# Adjusting biaxial strain in the (001) plane to obtain a given in-plane stress for Ti2BrN2Cl (Pmm2)

Calculations with LDA, run in CP2K 2026.2, are used to locate the biaxial strain in the (001) plane at which the in-plane stress of Ti2BrN2Cl (Pmm2) comes to -2.06 GPa, with a tolerance of 0.40 GPa. Calculations are available at -1.5, -0.75, +0.75 and +1.5 % and at no other settings.

A first calculation is made at +1.5 % and returns 3.84 GPa. With the current result too high, the next step follows from the fact that more stretching needs more tensile stress. That step is -0.75 %, and its value is -2.04 GPa. With this result inside the tolerance, the search stops here, having taken two runs.